Which of 13 crystals of space group R3m has a longitudinal speed of sound of 3.881 km/s, within 0.080 km/s? To answer this, candidates are calculated one after another with Stillinger-Weber in LAMMPS 22 Jul 2025.

The table below lists the volume per atom of every candidate, taken from earlier calculations.

<table>
<tr><th>candidate</th><th>volume per atom (Å³)</th></tr>
<tr><td>Zn5Te4Se</td><td>27.19</td></tr>
<tr><td>Cd4HgSe2S3</td><td>26.02</td></tr>
<tr><td>Zn3CdTe3Se</td><td>28.22</td></tr>
<tr><td>Zn5Cd2Se7</td><td>24.08</td></tr>
<tr><td>Hg5Se4S</td><td>27.50</td></tr>
<tr><td>Zn4CdSe4S</td><td>23.12</td></tr>
<tr><td>Zn3Hg2Se4S</td><td>24.26</td></tr>
<tr><td>Zn5Cd2S7</td><td>21.13</td></tr>
<tr><td>Hg5Te4Se</td><td>32.53</td></tr>
<tr><td>Cd5Te4Se</td><td>32.67</td></tr>
<tr><td>ZnHgSe2</td><td>25.27</td></tr>
<tr><td>Zn2Cd2SeS3</td><td>22.79</td></tr>
<tr><td>Zn2Cd3Te5</td><td>31.57</td></tr>
</table>

For crystals of space group R3m, earlier results show that a larger volume per atom mostly goes with a lower longitudinal speed of sound, and the choice of candidates followed this trend.

Hg5Se4S is calculated first, with a result of 3.150 km/s. Since the value is too low, the next candidate is Zn5Cd2Se7, with a smaller volume per atom of 24.08 Å³. Its result is 4.325 km/s. A straight line through the last two results puts the target at a volume per atom of about 25.37 Å³. Of the remaining candidates, ZnHgSe2 comes nearest (25.27 Å³), and it gives 3.572 km/s. The last two results give a linear estimate of about 24.78 Å³ for the volume per atom. Among the candidates left, Zn3Hg2Se4S is closest with 24.26 Å³, and its result is 3.904 km/s. This crystal is therefore the one the search was looking for.